At which biaxial strain in the (0001) plane does the minimum direct gap of InSe (R3m) come to 1.39 eV, within 0.03 eV? We answer this with r2SCAN+D3(BJ) runs in VASP. The setup allows runs at -3, -2, -1 and 0 % and at no other settings.

We begin with 0 %, which yields 0.82 eV.

The value from the first run, at an end of the range, is too low. The search therefore continues on the remaining side with -1 %, and the result is 1.02 eV.

A straight line through the last two runs reaches the target at about -2.8 %. The nearest available setting is -3 %, and it gives 1.41 eV.

The value is close enough to 1.39 eV, so the search closes after three runs.